Among 8 crystals of three elements, which reaches a maximum zone-centre phonon frequency without LO shift of 906 cm⁻¹ to within 20 cm⁻¹? UPET 0.3.1 calculations with PET-OMat-S, one candidate at a time, will tell.

The table gives the known mean atomic mass of every candidate.

```
candidate          mean atomic mass (u)
In8P3N5 (P3m1)                    67.59
Co2IrRu (C2/m)                   102.79
TiIn3O6 (R3)                      48.83
ReMoO6 (P6/mmm)                   47.27
Mg3ZnTe4 (Pm-3m)                  81.09
In2NiAg (Heusler)                 99.05
YGa2N3 (P3m1)                     45.06
Ga3InSb4 (P3m1)                  101.38
```

Guide for the choice: in earlier results for crystals of three elements, the maximum zone-centre phonon frequency without LO shift was mostly lower where the mean atomic mass was higher.

The first candidate is In8P3N5, with a maximum zone-centre phonon frequency without LO shift of 509 cm⁻¹.

Below the target. Next is ReMoO6, whose mean atomic mass is lower at 47.27 u, with a result of 894 cm⁻¹.

This crystal is the one sought, and the search ends here.